Among 16 crystals of space group Pmm2 that contain carbon, we look for one whose formation energy comes to 1.2572 eV/atom, with a tolerance of 0.0700 eV/atom. We compute the formation energy candidate by candidate, using PET-MAD-S 1.6 in UPET. Each candidate's volume per atom is known from earlier calculations. The values are as follows.

| candidate | volume per atom (Å³) |
|---|---|
| TiWCN | 10.196 |
| VWC2 | 9.861 |
| ZrWC2 | 11.871 |
| HfWC2 | 11.635 |
| Si5Ge2C5 | 12.222 |
| SnGeSiC | 18.057 |
| Pb5C3 | 23.286 |
| NbV3C2N2 | 9.454 |
| Sn5C3 | 19.551 |
| TaWC2 | 11.022 |
| Zr2SiC | 16.923 |
| Hf2Ti2CN3 | 10.843 |
| MgInP2C2 | 17.058 |
| WMoSiC | 12.920 |
| NbW3C2N2 | 10.527 |
| Si3PbC4 | 12.062 |

To choose the next candidate, I rely on earlier results for crystals of space group Pmm2 that contain carbon: those with a larger volume per atom mostly have a higher formation energy. We start with NbV3C2N2, whose formation energy comes out at −0.8610 eV/atom. To raise the result, we look for a crystal with a larger volume per atom. Pb5C3, at 23.286 Å³, gives 1.2539 eV/atom. The search stops here, after two runs, because this crystal meets the target closely enough.